For BaSe (rock salt), the task is to locate the strain along [111] under uniaxial stress that gives a volume per atom of 36.813 Å³, with a tolerance of 0.020 Å³. The runs are done with rev-vdW-DF2 in CP2K 2026.2. The calculations can only be run at the following settings: -3, -2, -1 and 0 %.

At 0 %, the starting point, the result is 37.078 Å³. As stretching a crystal usually gives it more volume, and the present value is too high, the search moves towards -2 %. With this setting we obtain 36.801 Å³. This result is close enough to the target of 36.813 Å³, and the search stops after two runs. An interpolation between the runs suggests that the value would be exactly 36.813 Å³ at about -1.91 %.